### Screening crystals that contain antimony for a wanted minimum direct gap

The task is to find, among 8 crystals that contain antimony, a crystal with a minimum direct gap of 0.18 eV, to within 0.03 eV, calculating one candidate at a time with PBE+D3 in PySCF 2.15.1. All crystal structures had been relaxed with PBE+D3(BJ) before these calculations were run. For every candidate the mean atomic mass is already known, and here it is:

```json
[
  {"candidate": "LiSbO2", "structure": "P4mm", "mean atomic mass (u)": 40},
  {"candidate": "AuSbAsBr", "structure": "R3m", "mean atomic mass (u)": 118},
  {"candidate": "Sb2Se3", "structure": "Pnma", "mean atomic mass (u)": 96},
  {"candidate": "BiSb3Te4Se2", "structure": "Pm", "mean atomic mass (u)": 124},
  {"candidate": "Bi3SbS6", "structure": "R3m", "mean atomic mass (u)": 94},
  {"candidate": "Sb3AsSe3", "structure": "R3m", "mean atomic mass (u)": 97},
  {"candidate": "Bi3SbTe5Se", "structure": "Pm", "mean atomic mass (u)": 147},
  {"candidate": "Sb4Se3S3", "structure": "Pmn2_1", "mean atomic mass (u)": 82}
]
```

We lean on earlier results for crystals that contain antimony here, which show that those with a higher mean atomic mass mostly have a smaller minimum direct gap.

First up is LiSbO2, which gives 1.52 eV. We're above the target, so we pick BiSb3Te4Se2, whose mean atomic mass of 124 u is higher. That gives 0.22 eV. The result is too high, so a crystal with a higher mean atomic mass comes next: Bi3SbTe5Se, with a mean atomic mass of 147 u. It gives 0.20 eV. With that result, close to 0.18 eV, this crystal is the one the search was looking for.